The strain along [0001] under uniaxial stress at which the transverse strain of NbW2CN2 (P-6m2) equals −0.63 % within 0.06 % is sought. Calculations are carried out with PET-OMAD-S in UPET. Only the settings -2.4, -1.2, +1.2 and +2.4 % are available for runs.

At +1.2 %, a value of −0.33 % is obtained in the first run. So far the result is too high. It is known that a crystal that is stretched in one direction usually shrinks across it. The search is therefore moved to +2.4 %, and −0.63 % is obtained. The search therefore ends, the target of −0.63 % having been reached within the tolerance after two runs.